### Target change in volume per atom within calcium-doped crystals

The question is which of 8 calcium-doped crystals reaches a change in volume per atom of 2.55 %, within 0.20 %. Candidates are calculated one after another using rigid-ion Morse in LAMMPS.

Each candidate and its distance to the site's neighbours, computed earlier:

| candidate | crystal structure | defect | mean distance to neighbours (Å) |
|---|---|---|---|
| ZnO | wurtzite | Ca-doped, cell of 36 atoms | 2.219 |
| Ba4Zr3O10 | I4/mmm | Ca-doped, cell of 34 atoms | 2.857 |
| NiO | R-3m | Ca-doped, cell of 28 atoms | 2.236 |
| Sr2ZrTiO6 | I4/m | Ca-doped, cell of 40 atoms | 2.827 |
| Sr3Ti2O7 | I4/mmm | Ca-doped, cell of 48 atoms | 2.739 |
| MgO | rock salt | Ca-doped, cell of 54 atoms | 2.240 |
| BaO | NiAs type | Ca-doped, cell of 36 atoms | 2.582 |
| SrO | rock salt | Ca-doped, cell of 32 atoms | 2.483 |

Earlier results for calcium-doped crystals show that those with a larger distance to the site's neighbours mostly have a smaller change in volume per atom. This guides the choice. Starting with Ca-doped Ba4Zr3O10: −1.22 %. That is below the target, so the next candidate should have a smaller distance to the site's neighbours: Ca-doped MgO, whose distance to the site's neighbours is 2.240 Å. It gives 1.79 %. To raise the result, the next crystal has a smaller distance to the site's neighbours: Ca-doped ZnO, at 2.219 Å. Its calculation gives 2.55 %. The search ends here, with this crystal as the answer.